# Matching a target ionisation energy within a set of films that contain indium

Using CP2K 2026.2 with PBE+D3, we go through 10 films that contain indium, one at a time, to find an ionisation energy of 6.7 eV within 0.1 eV. All calculations start from structures relaxed earlier with PBEsol. For each candidate, the band gap is known from earlier calculations and appears below.

| candidate | crystal structure | film | band gap (eV) |
|---|---|---|---|
| AlInCu2O4(11-20) | P-3m1 | 7.7 Å | 0.219 |
| In3Sb2As(10-10) | – | 12 Å, As at the surface | 0.560 |
| AlGaInAs3(100) | Imm2 | 8.2 Å | 0.969 |
| AlInO3(11-20) | R3c | 7.7 Å | 1.806 |
| GaIn4As2P3(11-20) | R3m | 4.2 Å | 1.694 |
| InSb(10-10) | – | 12 Å, Sb at the surface | 0.628 |
| InAs(110) | zinc blende | 10.8 Å | 0.668 |
| InCu3O2(0001) | R-3m | 6.5 Å | 0.913 |
| GaIn2As3(100) | Imm2 | 8.4 Å | 0.979 |
| In3BiSb2(10-10) | – | 12 Å, Bi at the surface | 0.442 |

Earlier results for films that contain indium show that those with a larger band gap mostly have a higher ionisation energy. We use this to guide the choice. Our first calculation is for AlInCu2O4(11-20), and it gives an ionisation energy of 4.4 eV. The value falls short, so we look for a larger band gap. AlInO3(11-20) has 1.806 eV and gives 6.7 eV. With this result within the tolerance, we have found our crystal after two runs in total.